From 13 crystals of space group R32, a crystal with an effective hole mass of 1.57 mₑ, within 0.10 mₑ, was sought. Each candidate was calculated individually with PBE in SIESTA.

The table below gives the minimum direct gap for each candidate, as obtained in previous calculations.

| candidate | minimum direct gap (eV) |
|---|---|
| LaAl2BO6 | 2.990 |
| InPO3 | 1.136 |
| ScBiO3 | 2.313 |
| ZrAl2PbO6 | 2.828 |
| BaHfAl2O6 | 3.189 |
| MgHfAl2O6 | 3.760 |
| LaSc2BiO6 | 1.812 |
| LuYAl2O6 | 5.279 |
| LaSc2BO6 | 3.536 |
| CaHfAl2O6 | 3.849 |
| LaScAl2O6 | 3.741 |
| KLiTa2O6 | 2.393 |
| Ta2CuAgO6 | 0.830 |

Earlier results for crystals of space group R32 had shown a tendency for those with a larger minimum direct gap to have a smaller effective hole mass, and the search made use of this. The search began with CaHfAl2O6, which gave 0.92 mₑ. Since the value fell short of the target, the next candidate had a smaller minimum direct gap. This was LaAl2BO6 (2.990 eV), which gave 1.65 mₑ. This crystal was therefore the one sought, and the search ended.